Using GPAW with PBEsol, the minimum direct gap is calculated for one candidate at a time, to find which of 12 crystals of space group Cm that contain sulfur has a value of 1.36 eV, within 0.03 eV. The crystal structures used here had been relaxed beforehand with a different method, PBE+D3(BJ). Before the search starts, the mean atomic mass of each candidate is known. The values are given below.

| candidate | mean atomic mass (u) |
|---|---|
| W4Se7S | 110.02 |
| WMo2Se3S3 | 78.76 |
| Hf3Se2S4 | 91.29 |
| HfPtSe3S | 107.09 |
| WMo2S6 | 63.12 |
| W4SeS7 | 86.56 |
| W2MoSe3S3 | 88.52 |
| W3MoSe4S4 | 90.97 |
| Mo4SeS7 | 57.27 |
| W2SeS3 | 90.47 |
| WMoSe2S2 | 83.64 |
| Hf2Se3S | 104.33 |

For crystals of space group Cm that contain sulfur, previous calculations suggest that a higher mean atomic mass usually goes together with a smaller value of the minimum direct gap. The search made use of this trend. For the first candidate, W4Se7S, the calculated minimum direct gap is 1.17 eV. The value is too low. The next choice is therefore Hf2Se3S, which has a lower mean atomic mass of 104.33 u, and its result is 0.29 eV. The result for Hf2Se3S does not follow the rule of thumb and lies further from the target. This means that other things besides the mean atomic mass play a part, and the search goes on. Since the result is below the target, a crystal with a lower mean atomic mass is chosen next. This is Mo4SeS7, whose mean atomic mass is 57.27 u, and it gives 1.35 eV. The result is within the tolerance, which means this crystal is the answer, found after three runs.